## Searching crystals that contain aluminium for a wanted formation energy

Here we search among 8 crystals that contain aluminium for one with a formation energy of -1.64 eV/atom, within 0.05 eV/atom. Each candidate is calculated in turn with LDA in VASP 6.6.1. The following table summarises what earlier calculations tell us about the volume per atom of each candidate.

```
candidate    structure  volume per atom (Å³)
Sc3AlSi          Pm-3m                23.234
Al3Ga3Sb5P        P3m1                26.796
Al2GaAg3Se6         C2                23.483
YAlN2            P-6m2                13.528
Al3Ru2          I4/mmm                13.246
Al2Ga2PN3        I-42m                12.625
AlIn2As2P           Cm                24.767
Sc3AlInN5          R3m                10.652
```

To choose the next candidate, we rely on a trend seen in earlier results for crystals that contain aluminium: a larger volume per atom mostly comes with a higher formation energy.

For the first candidate, Al2Ga2PN3, the calculation gives -0.86 eV/atom. The value is too high. Sc3AlInN5 has a smaller volume per atom, namely 10.652 Å³, so it comes next, giving -1.65 eV/atom. With this result inside the tolerance, the search has found its crystal after two runs.